We have 11 crystals of space group P-43m. We want one with a minimum direct gap of 1.31 eV, give or take 0.05 eV. Each candidate is calculated separately with r2SCAN in GPAW. Before these calculations, the crystal structures had been relaxed. The method for that was PBE.

One thing is known in advance: the mean atomic mass. This table gives it for each candidate.

```
candidate    mean atomic mass (u)
In4AsP3                     78.39
Cd4Te3Se                   113.93
Ga4Sb3P                     84.39
Zr4Co4BiSb3                 97.91
Ga4AsP3                     55.84
Al4SbAs3                    56.81
ScIn3N4                     55.68
Al4AsP3                     34.47
Li4ZnCd3As4                 60.84
AlB3N4                      14.43
Zr4Co4Sb3As                 86.74
```

Here is a rule of thumb for crystals of space group P-43m. When the mean atomic mass is higher, the minimum direct gap is mostly smaller. Earlier results support this, and we use it to choose.

The search begins with Zr4Co4Sb3As. Its minimum direct gap is 1.43 eV. That is too high. So we want a crystal whose mean atomic mass is higher. We take Zr4Co4BiSb3, with a mean atomic mass of 97.91 u. It gives 1.34 eV. This is close enough to 1.31 eV. So this crystal is the one we wanted.